# Finding the strain along [001] under uniaxial stress that gives Sc2O3 (C2/m) a chosen density

The density of Sc2O3 (C2/m) should come to 3.932 g/cm³, within 0.004 g/cm³. The question is which strain along [001] under uniaxial stress achieves this. Runs with PBEsol in VASP 6.6.1 are used to find out. Settings are fixed in advance. They are -3.6, -2.4, -1.2 and 0 %, and runs are possible at these only.

First run: at 0 %, the value is 3.841 g/cm³.

So far the result is too low. Since stretching a crystal usually lowers its density, the search moves to -1.2 %. That run gives 3.867 g/cm³.

A straight line through the last two runs reaches the target at about -4.2 %. The nearest available setting is -3.6 %. It gives 3.929 g/cm³.

That is close enough to 3.932 g/cm³. No further runs are needed.

This table repeats each run described above. The rows keep the original order.

| strain (%) | density (g/cm³) |
|---|---|
| 0 | 3.841 |
| -1.2 | 3.867 |
| -3.6 | 3.929 |